Searching among crystals that contain tungsten for a chosen basal-plane thermal expansion coefficient at 300 K

The task is to find, among 13 crystals that contain tungsten, one with a basal-plane thermal expansion coefficient at 300 K of 17.0 ×10⁻⁶/K, give or take 0.2 ×10⁻⁶/K. Candidates are calculated one by one with PBEsol in VASP. Earlier calculations already give the formation energy of each candidate, as the table below shows.

| candidate | formation energy (eV/atom) |
|---|---|
| WSiGe (I4mm) | -0.2114 |
| TaW2Mo (P4/mmm) | -0.0799 |
| WMoC2 (P-3m1) | -0.0480 |
| WSi2 (I4/mmm) | -0.4479 |
| NbWSi4 (P4/mmm) | -0.5139 |
| CuW (P4/nmm) | 0.3500 |
| WP (WC type) | -0.4849 |
| WMo (P4/nmm) | -0.0072 |
| VWSi4 (P4/mmm) | -0.4981 |
| Ba2CaWO6 (I4/m) | -2.9279 |
| Al5W (P6_322) | -0.1635 |
| WMo2 (I4/mmm) | -0.0089 |
| NbW2 (I4/mmm) | -0.0707 |

Previous results for crystals that contain tungsten suggest a useful rule: where the formation energy is higher, the basal-plane thermal expansion coefficient at 300 K is mostly smaller. The search makes use of this.

We start with WSi2, which gives 5.9 ×10⁻⁶/K.

That is too low, so the next candidate should have a lower formation energy: Ba2CaWO6, with -2.9279 eV/atom. It gives 16.9 ×10⁻⁶/K.

This crystal is the one the search set out to find.